Suppose we want the mean nearest-neighbour distance of MgCd2O3 (P3m1) to be 1.96 Å, give or take 0.01 Å. What thickness of a film with (11-20) faces is needed? Calculations with PET-MAD-S 1.6+D3(BJ), using UPET 0.3.1, will tell us. Only the following settings are available for the runs: 3.5, 5.2, 7 and 8.7 Å.

Starting at 8.7 Å, we obtain 2.03 Å. Our first run sat at one end of the range of settings, and the value it gave was too high. The only way forward is towards the other end, so we try 5.2 Å next and obtain 2.01 Å.

That step was in the right direction but fell short, so we continue to 3.5 Å, which gives 1.96 Å. This is near enough to 1.96 Å, so we stop after three runs.